From 12 crystals of space group I4_1/amd that contain oxygen, find one with a refractive index of 2.398, to within 0.020. Candidates are calculated singly with PBEsol in Quantum ESPRESSO 7.5. From earlier calculations, the candidates have the band gaps shown in the table.

```
candidate  band gap (eV)
HfSiO4             5.511
TiO2               2.102
MgZnO2             1.919
ScPO4              4.703
NaScO2             3.530
HfO2               4.506
ZrSiO4             4.701
GeO2               2.381
ZrO2               3.905
BiVO4              2.591
SrCu2O2            1.700
SnSiO4             2.262
```

Among crystals of space group I4_1/amd that contain oxygen, a larger band gap has mostly gone with a lower refractive index in earlier results, so the search uses this as a guide.

The search begins with ScPO4, which gives 1.958.

Too low. Next is TiO2, chosen for its smaller band gap of 2.102 eV, and it gives 2.580.

Next comes BiVO4, whose band gap of 2.591 eV is nearest to 2.863 eV, where a straight line through the last two results reaches the target. It gives 2.394.

Here the crystal meets the target of 2.398, and no further candidates need checking.